Which strain along [001] under uniaxial stress brings the mean nearest-neighbour distance of CsErSe4 (P4/nbm) to 2.691 Å, give or take 0.001 Å? The answer comes from PBEsol calculations in the unnamed plane-wave code. No values are stored for settings other than -1.6, -0.8, 0, +0.8 and +1.6 %.

The first run, at 0 %, gives 2.699 Å. It is known that stretching a crystal usually moves its atoms apart. With the current value too high, the next setting is -0.8 %, and it gives 2.695 Å. The last two runs, joined by a straight line, point to about -1.60 %. The nearest setting available is -1.6 %, and it gives 2.691 Å. With the target of 2.691 Å met within the tolerance, the search ends.